### Searching crystals that contain germanium for a desired minimum direct gap

We searched 8 crystals that contain germanium for a minimum direct gap of 2.4 eV (within 0.1 eV). The minimum direct gap of each candidate was computed in turn with RPBE in VASP 6.6.1.

The mean nearest-neighbour distance of each candidate is known from earlier calculations and is listed below.

```
candidate     structure  mean nearest-neighbour distance (Å)
Ge2SnO6            C222                                1.783
GeSnO4             Cmmm                                1.968
ZrHfGeSnO8          I-4                                1.960
HfGe        zinc blende                                2.664
HfTiGe2O8          Immm                                1.959
SiGe               P3m1                                2.429
Ge2N2O           Cmc2_1                                1.835
GeC                R-3m                                1.803
```

We are guided by earlier results for crystals that contain germanium, in which a larger mean nearest-neighbour distance mostly came with a smaller minimum direct gap.

First in line is GeC. Its minimum direct gap is 1.5 eV.

This is too low, so we turn to a crystal with a smaller mean nearest-neighbour distance: Ge2SnO6, whose mean nearest-neighbour distance is 1.783 Å. It gives 2.3 eV.

That result lies within the tolerance, which makes this crystal the one sought. The search took two runs in total.